I tried to determine the pressure at which In2SeS (R3m) reaches a band gap of 0.78 eV, allowing a deviation of 0.02 eV. All runs were done with PBE+D3(BJ) in VASP. I could only run the calculations at 0, 2, 4 and 6 GPa.

At 0 GPa, where I began, the value came out as 0.48 eV.

The starting setting was already at the limit of the range, and the value was too low, so only one direction was left to search. The run with 2 GPa gave 0.53 eV.

The value was getting closer but had not reached the target yet. I therefore tried 4 GPa, a bit further on, which gave 0.65 eV.

A straight line through the last two runs reaches the target at about 6.2 GPa. The nearest setting I could use was 6 GPa, and it gave 0.78 eV.

I reached the target at 6 GPa with a value of 0.78 eV, after four runs.

All of the runs from this section are summarised below in the order they were made.

```
pressure (GPa)  band gap (eV)
0                        0.48
2                        0.53
4                        0.65
6                        0.78
```